**Tuning the band gap of CsPbBr2Cl (P4/mmm) by biaxial strain in the (100) plane**

The question is at which biaxial strain in the (100) plane the band gap of CsPbBr2Cl (P4/mmm) reaches 1.514 eV, within 0.010 eV. I answer it with PBE calculations in Quantum ESPRESSO 7.5. Before these calculations, I had relaxed the crystal structures with r2SCAN. I can run the calculations only at the following settings: -1.6, -0.8, 0, +0.8 and +1.6 %.

At 0 %, the first calculation yields 1.723 eV. The value is above the target, and one run does not show the direction. A second run at +0.8 % gives 1.750 eV. Since the last step moved away from the target, I turn to −1.6 %. The result is 1.517 eV. This is within the tolerance, so I stop here.